# Lattice parameter a of TiWSe2S2 (P3m1) as a function of pressure

Which pressure brings the lattice parameter a of TiWSe2S2 (P3m1) to 3.323 Å? We accept results within 0.004 Å. Each run is done with SIESTA 5.4.2 at the vdW-DF-cx level. Runs can be done at 0, 1.5, 3 and 6 GPa and nowhere else. Any answer has to come from one of these settings.

Starting point: 0 GPa. This gives 3.341 Å.

The last result is too high. The relevant physics is that pressure usually shortens the lattice parameters. 1.5 GPa lies on the side this suggests. Its result is 3.321 Å. That is within the tolerance of the target. The search ends here.